**Solution: tuning the density of Si3N4 (I-43d) through the pressure**

Here I determine the pressure at which Si3N4 (I-43d) reaches a density of 3.64 g/cm³, within 0.01 g/cm³, by calculation with WC in SIESTA. For the calculations, I am limited to 0, 4, 8, 12 and 16 GPa.

My first calculation is at 0 GPa, and the result is 3.43 g/cm³.

With the value too low, I use the fact that pressure raises the density and pick 4 GPa next. This gives 3.48 g/cm³.

I draw a straight line through the last two results. It meets the target near 16.8 GPa, so I run at 16 GPa, the closest setting, and get 3.64 g/cm³.

This satisfies the tolerance, so no further run is needed.